Tuning the mean nearest-neighbour distance of GaP (wurtzite) by share of Ga replaced by In

We search for the share of Ga replaced by In that brings the mean nearest-neighbour distance of GaP (wurtzite) to 2.3496 Å. The tolerance is 0.0100 Å. All runs use PET-OMAD-S in UPET 0.3.1. The settings available for runs are 0, 33.3, 50, 83.3 and 100 %, and no others.

The search begins with a run at 83.3 %, which gives 2.4663 Å. The value is too high. With one point the direction is unclear. At 33.3 %, the second run gives 2.3866 Å. A straight line through the last two runs reaches the target at about 10 %. The nearest available setting is 0 %. It gives 2.3520 Å. This is close enough to the target of 2.3496 Å. The search is complete.